The question here is which strain along [100] under uniaxial stress gives Ti4CN (I-4m2) a volume per atom of 12.239 Å³, within 0.010 Å³, and we settled it with LDA calculations in CP2K. Calculations are available only at -2, -1, 0, +1 and +2 %, so the answer is limited to these settings.

At +1 %, the starting point, the result is 12.441 Å³.

The value so far is too high, and since stretching a crystal usually gives it more volume, the next run moved to 0 %, which gave 12.372 Å³.

A straight line through the last two runs reaches the target at about -1.9 %. The nearest available setting is -2 %, which gives 12.232 Å³.

The target, 12.239 Å³, is thus reached within the tolerance after three runs, and the search ends.

All of these runs are collected in the following table in the order in which they were carried out.

| strain (%) | volume per atom (Å³) |
|---|---|
| 1 | 12.441 |
| 0 | 12.372 |
| -2 | 12.232 |